AlGa2InSb4 (R3m): the strain along [0001] under uniaxial stress that gives a wanted transverse strain

Question: which strain along [0001] under uniaxial stress gives AlGa2InSb4 (R3m) a transverse strain of -0.44 %, to within 0.10 %? Runs with SevenNet at the SevenNet-0 level settle it. Runs are available only at -3, -1.5, +1.5 and +3 %.

Starting at -3 %, we obtain 1.04 %. -1.5 % is run next, because the value is too high and a crystal that is stretched in one direction usually shrinks across it. It gives 0.51 %. From a straight line through the last two runs, the estimate is +1.2 %. The run at +1.5 %, nearest to it, gives -0.48 %. That is within tolerance, so no further run is needed. The search took three runs.